# Biaxial strain in the (010) plane as a control parameter for the volume per atom of Nb2WMoSe8 (Imm2)

For Nb2WMoSe8 (Imm2), the biaxial strain in the (010) plane is sought at which the volume per atom comes to 21.423 Å³, with a tolerance of 0.050 Å³. Each run is a PBE+D3(BJ) calculation in VASP. Calculations are available only at 0, +1, +2 and +3 %.

Beginning at 0 %, the calculation returns 20.447 Å³. So far the value is too low. It is known that stretching a crystal usually gives it more volume. The next run accordingly used +2 % and obtained 21.110 Å³. A straight line through the previous two results crosses the target at about +2.9 %. Taking the nearest available setting, +3 %, yields 21.446 Å³. At +3 %, the value is 21.446 Å³, within the tolerance of the target. This completes the search after three runs.